The runs below search for the strain along [0001] under uniaxial stress that gives ScCuS2 (P3m1) a volume per atom of 17.49 Å³, allowing 0.01 Å³ either way. They were done with PBEsol in VASP 6.6.1. The data set contains runs for -0.8, 0, +0.8 and +1.6 %, and for no other settings.

Starting at 0 %, the calculation gives 17.56 Å³. We know that stretching a crystal usually gives it more volume. With the value so far too high, the next run is placed at -0.8 %. It gives 17.49 Å³. The result is within the tolerance, so the search stops here.